Using UPET with PET-OMat-S, a series of runs for Al2In3Sb5 (Imm2) was made to locate the share of In replaced by Ga that gives a density of 4.86 g/cm³ to within 0.01 g/cm³. At 0, 33.3, 66.7 and 100 %, and at no other setting, runs could be performed.

The first run, at 33.3 %, gives 4.91 g/cm³. One value that is too high does not indicate how the setting should change, so 0 % is tried next and gives 4.95 g/cm³.

From a straight line through the two most recent results, the target should be met at roughly 75 %. At 66.7 %, the nearest available setting, the result is 4.86 g/cm³. Since this is within the tolerance, no further runs are needed, and the search is complete after three runs.